# Searching crystals that contain copper for a target Fermi velocity

The aim is to find which of 12 crystals that contain copper has a Fermi velocity of 2.498 ×10⁵ m/s to within 0.300 ×10⁵ m/s. Candidates are taken one at a time and calculated with LDA in SIESTA. We start from results that are already available. Earlier calculations give the following values of volume per atom for the candidates.

| candidate | structure | volume per atom (Å³) |
|---|---|---|
| Al2CuAu | P2/m | 14.533 |
| TaCu | WC type | 14.419 |
| Al2Cu | antifluorite | 15.370 |
| Cu3Sb | Fm-3m | 14.051 |
| TiCu | P4/mmm | 13.137 |
| CuO | wurtzite | 10.634 |
| In2CuAg | P-6m2 | 17.924 |
| CoCuRhIr | P3m1 | 12.340 |
| Ni2CuAg | F-43m | 11.755 |
| Cu3Pt | R-3m | 12.103 |
| CuO2 | R-3m | 9.169 |
| NiCu2Ag | I-4m2 | 12.002 |

Among crystals that contain copper, a larger volume per atom mostly goes with a higher Fermi velocity, according to earlier results. This guided which candidate to try next.

First we calculate CoCuRhIr and obtain 3.081 ×10⁵ m/s. Since the value is too high, the next choice is NiCu2Ag, with a smaller volume per atom of 12.002 Å³. Its result is 5.937 ×10⁵ m/s. Here the result for NiCu2Ag went against the trend in volume per atom, moving away from the target. We take this into account and continue. To bring the value down, we take CuO, which has a smaller volume per atom (10.634 Å³). This gives 2.573 ×10⁵ m/s. This crystal therefore meets the requirement, which completes the search after three runs.